SiGe2C (Pmn2_1): solving for the share of Ge replaced by Sn that yields a given lattice parameter a

Goal of this workflow: a lattice parameter a of 3.1057 Å (within 0.0003 Å) for SiGe2C (Pmn2_1), reached by adjusting the share of Ge replaced by Sn. Each run is an r2SCAN calculation in VASP 6.6.1. The settings available for a run are 0, 37.5, 50, 87.5 and 100 %, and nothing in between.

We start at 50 % and get 3.1096 Å. We are above the target, but one run does not give us a slope. At 87.5 %, the next run gives 3.1403 Å. The step took us in the wrong direction, so the next run is at 37.5 %, on the opposite side. The result is 3.1059 Å. Since the value is within the tolerance, the workflow stops at this point.